### Which pressure brings the lattice parameter c of ZnHgS2 (P3m1) to a set value

For ZnHgS2 (P3m1), the lattice parameter c is to be brought to 19.29 Å, within 0.01 Å, by choosing the pressure. Calculations with Stillinger-Weber in LAMMPS at different settings settle the question. Here the available settings are 0, 1, 2 and 3 GPa, and results exist for no others.

The search opens with a run at 0 GPa, which gives 19.35 Å.

We know that pressure usually shortens the lattice parameters. With the value so far too high, this tells us to continue with 1 GPa, and that run yields 19.28 Å. That is close enough to the target, and the search is complete after two runs.